### A target volume per atom among crystals of space group Immm

Out of 8 crystals of space group Immm, one is sought whose volume per atom equals 20.67 Å³ within 0.40 Å³. The volume per atom is computed candidate by candidate with LDA in VASP 6.6.1. The mean atomic mass of each candidate needs no new calculation. It is given in the table below.

| candidate | mean atomic mass (u) |
|---|---|
| Hf | 178.5 |
| LiC | 9.5 |
| Cu | 63.5 |
| GaSb | 95.7 |
| Y2AlSi2 | 52.2 |
| TiSi2 | 34.7 |
| LuC2 | 66.3 |
| NbPd2 | 101.9 |

Among crystals of space group Immm, the mean atomic mass and the volume per atom mostly rise together, according to earlier results. The search uses this relation.

First, TiSi2 is examined. Its volume per atom is 13.54 Å³. Too low a value calls for a higher mean atomic mass. The candidate NbPd2, with 101.9 u, is calculated next and gives 14.89 Å³. The result is below the target. Moving to a higher mean atomic mass leads to Hf, whose mean atomic mass is 178.5 u. The calculation gives 20.50 Å³. It meets the target of 20.67 Å³ within the tolerance. The search ends after three runs.